For InP (zinc blende), a volume per atom of 26.513 Å³ is wanted, within 0.007 Å³. The strain along [001] under uniaxial stress that gives it is found from GFN1-xTB calculations in tblite. Available settings: -2.25, -1.5, -0.75 and 0 %. No other settings can be run.

The starting point is 0 %. There, 26.661 Å³ is found. -0.75 % is chosen next. The reason is that the current value is too high and stretching a crystal usually gives it more volume. The run at -0.75 % gives 26.608 Å³. The target is placed at about -2.09 % by a straight line through the last two runs. The run at -2.25 %, the nearest setting, gives 26.517 Å³. This lies within the tolerance of the target. The search is finished after three runs.